### Tuning the mean nearest-neighbour distance of FeCo (Cmmm) by biaxial strain in the (001) plane

Using LAMMPS with EAM, we change the biaxial strain in the (001) plane for FeCo (Cmmm) until its mean nearest-neighbour distance lies within 0.01 Å of 2.38 Å. No setting other than -3, -2, -1 and 0 % can be run.

At -1 %, the first result is 2.43 Å.

So far the result is too high, and stretching a crystal usually moves its atoms apart. The search therefore moves to -2 % and obtains 2.40 Å.

The linear estimate from the last two runs is about -2.7 %, so the next run is at -3 %, the closest available setting: 2.38 Å.

The result is close enough to 2.38 Å, and the search ends here.